# Finding a crystal with the wanted Debye temperature among crystals that contain aluminium

The question: which of 14 crystals that contain aluminium has a Debye temperature of 265.0 K, within 10.0 K? We calculate the Debye temperature with MACE-MPA-0 in MACE, one candidate at a time. From earlier calculations we already know the volume per atom of each candidate:

\begin{tabular}{lr}
\hline
candidate & volume per atom (Å³) \\
\hline
YSc2AlN4 (P4/mmm) & 11.914 \\
Al2Ga3Sb2As3 (R3m) & 25.970 \\
Al5CuWMo (P4/mmm) & 14.291 \\
TiAlNi4 (F-43m) & 12.322 \\
GaAl3As4 (P3m1) & 23.572 \\
ScZrAl (P3m1) & 20.713 \\
Al3Ag (Cu3Au type) & 16.685 \\
Mn2Al (I4/mmm) & 11.670 \\
AlGa4As5 (R3m) & 23.577 \\
Mg3Al (Cu3Au type) & 20.976 \\
Al3SbAsP (Imm2) & 24.224 \\
Al3In2As3P2 (Cm) & 24.436 \\
Al7Ni (C2/m) & 15.296 \\
Sc2AlGaCd2O8 (Pm) & 12.440 \\
\hline
\end{tabular}

Among crystals that contain aluminium, a larger volume per atom mostly goes with a lower Debye temperature, according to earlier results. That helps us pick the next candidate.

The first candidate is AlGa4As5, and its Debye temperature comes out as 307.2 K. Since the result is above the target, we pick Al2Ga3Sb2As3, with a larger volume per atom of 25.970 Å³. Result: 264.2 K. So this is the crystal we wanted, and the search ends here.